For GaN (wurtzite), at which shear strain between [0001] and [1-100] does the band gap come to 2.05 eV within 0.01 eV? This is settled by LDA calculations in GPAW 26.7.0. The geometries used here come from an earlier relaxation with r2SCAN. Only 0, +1.5, +3 and +4.5 % are on offer as run settings.

At +1.5 % the calculation returns 2.02 eV. The value is below the target. With only one point the direction is unknown, so we try 0 %, which gives 2.05 eV. This meets the target of 2.05 eV to within the tolerance, and the search ends.